Here we ask which of 14 crystals of three elements comes within 0.4 Å³ of a volume per atom of 10.6 Å³. Calculations with SevenNet-l3i5 in SevenNet are run for one candidate after another.

The following table gives the known mean atomic mass for every candidate.

```
candidate     structure  mean atomic mass (u)
Ta6AgAu            Pm-3                 173.8
HfW5N6            P-31m                  98.5
Ti2AlC         P6_3/mmc                  33.7
MgGeAs2            R-3m                  61.7
SrCd2Ge2         I4/mmm                  91.5
Ti2NO              R-3m                  31.4
TiCoSi     half-Heusler                  45.0
MgZn7O8              Pm                  38.1
ZnGeP2            I-42d                  50.0
CuAgSn2            Pmma                 102.2
Ni2TeS            P-6m2                  69.3
CoPdSi2            Pmmn                  55.4
ZnSiN2             P3m1                  30.4
Ti3InN            Pm-3m                  54.5
```

We can use what earlier results tell us about crystals of three elements. In these, the ones with a higher mean atomic mass mostly also have a larger volume per atom, and this steers the search. The first candidate is TiCoSi, and its volume per atom comes out at 14.2 Å³. Too high. The next candidate should have a lower mean atomic mass, so we pick ZnSiN2, with 30.4 u, and get 10.8 Å³. With that, this crystal meets the target of 10.6 Å³, and no further candidates need checking.